### Pressure needed for a chosen mean nearest-neighbour distance in MnPt3 (Cu3Au type)

I want the pressure at which the mean nearest-neighbour distance of MnPt3 (Cu3Au type) reaches 2.7443 Å, within 0.0020 Å. I calculate it with r2SCAN in VASP. Runs are possible at 0, 3, 6 and 12 GPa only.

First run, at 0 GPa: 2.7656 Å. So far the result is too high. I know that pressure usually brings the atoms closer together. That points to 3 GPa, and there I got 2.7540 Å. Drawing a straight line through the last two results, I expect the target at about 5.5 GPa. At 6 GPa, the nearest setting, the result is 2.7433 Å. This is close enough to 2.7443 Å. The search ends after three runs.

For reference, I list the runs above in chronological order.

| pressure (GPa) | mean nearest-neighbour distance (Å) |
|---|---|
| 0 | 2.7656 |
| 3 | 2.7540 |
| 6 | 2.7433 |